The search determines the biaxial strain in the (0001) plane at which the maximum zone-centre phonon frequency without LO shift of B2PN (R3m) reaches 968.5 cm⁻¹ to within 1.0 cm⁻¹, using PBE calculations in CP2K. Values exist only at 0, +1, +2 and +3 %, with no intermediate settings.

Run one, at +2 %, gives 961.8 cm⁻¹.

This is too low, and the direction is not yet known, so a second run is made at 0 %, giving 974.9 cm⁻¹.

By a straight line through the two latest runs, the target lies at about +1.0 %, so +1 % is next, giving 968.1 cm⁻¹.

This meets the target within the tolerance and concludes the search.